At which pressure does the change in volume per atom of BeAl (WC type) reach −3.831 %, within 0.400 %? I ran LDA calculations in Quantum ESPRESSO to find out. Calculations were possible at 4, 8, 12 and 16 GPa, and at no other settings.

Starting at 8 GPa gives −6.804 %. That's too low, and one run doesn't show which way to go, so the next is at 16 GPa. It gives −11.898 %. A linear estimate gives about 3.3 GPa. The closest available setting is 4 GPa, with −3.683 %. This one is inside the tolerance, and the search ends with three runs.

All runs described above are collected in the table below, in run order.

```
pressure (GPa)  change in volume (%)
8                             −6.804
16                           −11.898
4                             −3.683
```